**FeSi (P2_13): adjusting pressure to reach a set Young's modulus**

The Young's modulus of FeSi (P2_13) should come to 437.44 GPa, within 4.00 GPa. The pressure that achieves this is sought with PBEsol in VASP. Runs are possible only at 0, 4, 8, 12 and 16 GPa.

Run one: 0 GPa, giving 377.96 GPa. Run one took an extreme setting and fell short. Settings on one side are all that is left. Trying 4 GPa gives 399.05 GPa. A straight line through the last two runs reaches the target near 11.3 GPa. The nearest available setting is 12 GPa, which gives 438.82 GPa. That is within the tolerance of the target, so the search ends.